Tuning the band gap of Bi4Te5Se (single layer) by adjusting the strain along a shortest lattice vector under uniaxial stress

We set out to find which strain along a shortest lattice vector under uniaxial stress gives Bi4Te5Se (single layer) a band gap of 0.939 eV, within 0.005 eV, by calculating with PBE in GPAW. The calculations can only be run at a fixed set of settings, however: -1, 0, +1 and +2 %.

At +2 %, the starting point, the result is 0.862 eV.
The search began at an extreme setting, and the result came out too low. That leaves settings on one side only. Trying 0 % next gives 0.936 eV.
That lies within the tolerance, and no further runs are needed.